Finding the pressure that gives BN (P6_3/mmc) a chosen volume per atom

The question is this. At what pressure does the volume per atom of BN (P6_3/mmc) reach 8.12 Å³, within 0.07 Å³? We answer it with GFN1-xTB calculations in tblite 0.8.0. Bear in mind that the runs are limited to 0, 1.5, 3 and 4.5 GPa.

We start at 0 GPa. The result is 9.19 Å³.

So far the value is too high. Since pressure lowers the volume per atom, the search moves to 3 GPa. The result is 8.10 Å³.

The target is met, so the search finishes.

An interpolation between the runs puts the exact value of 8.12 Å³ at roughly 2.94 GPa.